In this example, runs with PBE+D3(BJ) in GPAW 26.7.0 are made at different settings of share of Se replaced by Te until the mean nearest-neighbour distance of Ta2Se3S (P3m1) lies within 0.007 Å of 2.565 Å. For this question, the available settings are 0, 33.3, 66.7 and 100 % only.

The search starts at 0 %. The result there is 2.553 Å.

Since the first run sat at the end of the available range and fell short of the target, the remaining candidates all lie on one side. 33.3 % is taken next and yields 2.586 Å.

The target of 2.565 Å falls between the results of two adjacent settings, 0 % and 33.3 %. Both miss the tolerance. The nearer result belongs to 0 % and is 2.553 Å. On a straight line between the two results, the target is reached at about 12 %.